We look for a crystal with an effective hole mass of 1.22 mₑ, within 0.04 mₑ, among 8 crystals that contain magnesium. Each candidate is calculated separately with LDA, using SIESTA. The calculations start from structures that had previously been relaxed with HSE06. For each candidate, the minimum direct gap has been computed before. The following table lists these values.

\begin{tabular}{lr}
\hline
candidate & minimum direct gap (eV) \\
\hline
MgCN2 (R-3m) & 4.505 \\
MgZnSe2 (R3m) & 1.577 \\
MgAlNO (Pmc2\_1) & 3.315 \\
MgSnSbP (I2\_12\_12\_1) & 0.374 \\
KMg4As2P (P4/mmm) & 1.473 \\
Mg3Hg2Se5 (I-4m2) & 0.647 \\
MgSnAsP (I2\_12\_12\_1) & 0.824 \\
MgWN2 (P6\_3/mmc) & 1.683 \\
\hline
\end{tabular}

The search is guided by a trend seen in earlier results for crystals that contain magnesium, where a larger minimum direct gap mostly comes with a larger effective hole mass.

1. The first candidate is KMg4As2P, and its effective hole mass comes out as 0.63 mₑ.
2. As the result falls short of the target, we turn to a crystal with a larger minimum direct gap, namely MgCN2 (4.505 eV), which yields 1.23 mₑ.

This is the crystal the search was looking for, so no further candidates need to be checked.